Question: which of 14 crystals of space group P6/mmm reaches a maximum zone-centre phonon frequency without LO shift of 256.0 cm⁻¹, within 10.0 cm⁻¹? I answer it one calculation at a time, with PET-OMat-S in UPET. I start from the volumes per atom calculated earlier for each candidate.

| candidate | volume per atom (Å³) |
|---|---|
| NaAu2 | 19.7 |
| ScCo3P2 | 12.5 |
| LaRu3Pb2 | 21.4 |
| KCo2Hg9 | 25.1 |
| CaTiGa4 | 18.9 |
| TmCo3Ag2 | 16.1 |
| YZn3C2 | 13.2 |
| Hf4Zn3 | 18.4 |
| MgB2 | 9.6 |
| SrZrNi10 | 13.5 |
| YCd3Si2 | 21.9 |
| LaZn3C2 | 14.1 |
| ScZn3C2 | 12.5 |
| CaZrCo10 | 13.4 |

I rely on a trend seen in earlier results for crystals of space group P6/mmm: a larger volume per atom usually means a lower maximum zone-centre phonon frequency without LO shift.

YZn3C2 comes first. It gives 340.5 cm⁻¹.

The result is above the target, so the next pick has a larger volume per atom. That is TmCo3Ag2, with 16.1 Å³, and it gives 260.7 cm⁻¹.

So this is the one, and I stop here.